## Si2Ge (P3m1): setting the mean nearest-neighbour distance by changing the strain along [0001] under uniaxial stress

At which strain along [0001] under uniaxial stress does the mean nearest-neighbour distance of Si2Ge (P3m1) reach 2.3742 Å, within 0.0010 Å? Calculations with PET-OMat-S in UPET answer this. Only the values -3, -2, -1 and 0 % can be sampled in the calculations.

The starting point is 0 %. It gives 2.3920 Å.

The value is too high at this point. We moved to -1 %, since stretching a crystal usually moves its atoms apart. The new value is 2.3854 Å.

A linear estimate from the last two runs puts the target near -2.7 %. The closest setting is -3 %. It gives 2.3632 Å.

A straight line through the last two runs reaches the target at about -2.0 %. The nearest available setting is -2 %, which gives 2.3744 Å.

This is within the tolerance of the target. The search ends here.